The question is this. At which biaxial strain in the (100) plane does the band gap of AlB5N6 (Cm) reach 3.86 eV, within 0.03 eV? We answer it with calculations using LDA in VASP 6.6.1. Runs can only be made at -3.6, -2.4, -1.2 and 0 %.

Our first run is at 0 %. It yields 4.41 eV. The first setting tried was the outermost one available. The value it produced was too high. Only one direction is left open. The next run uses -2.4 % and returns 4.16 eV. That step brought us closer but did not reach the target. We go on to -3.6 % and obtain 3.86 eV. This meets the target of 3.86 eV within the tolerance. The search took three runs.

The runs described so far are gathered below. Each row is one run, listed in the order in which it was made.

| strain (%) | band gap (eV) |
|---|---|
| 0 | 4.41 |
| -2.4 | 4.16 |
| -3.6 | 3.86 |